### CdSe (wurtzite): finding the thickness of a film with (10-10) faces for a given mean nearest-neighbour distance

Find the thickness of a film with (10-10) faces that brings the mean nearest-neighbour distance of CdSe (wurtzite) to 2.581 Å within 0.002 Å. Calculations use PBEsol in GPAW. We may carry out runs at 7.5, 11.2, 14.9 and 18.7 Å and at no intermediate or additional settings.

We start at 14.9 Å and obtain 2.593 Å.

Too high, but the direction cannot be judged from one point. A second run at 11.2 Å gives 2.582 Å.

This falls within the tolerance, which ends the search.